For LuNi4As2 (P4_2/mnm), which thickness of a film with (001) faces brings the surface energy to 1.361 J/m²? We accept a result within 0.003 J/m². Calculations are done with SevenNet-0, using SevenNet 0.13.0. Only 3.7, 5.6, 7.4 and 9.3 Å can be used as settings.

First run: 3.7 Å. Result: 1.641 J/m². The first run used the setting at one end of the range, and its value came out too high. Only settings on one side remain, so 5.6 Å is next. It gives 1.457 J/m².

The last step went the right way, but not far enough. So we go further, to 9.3 Å. This gives 1.361 J/m². The tolerance is met, and no further run is needed.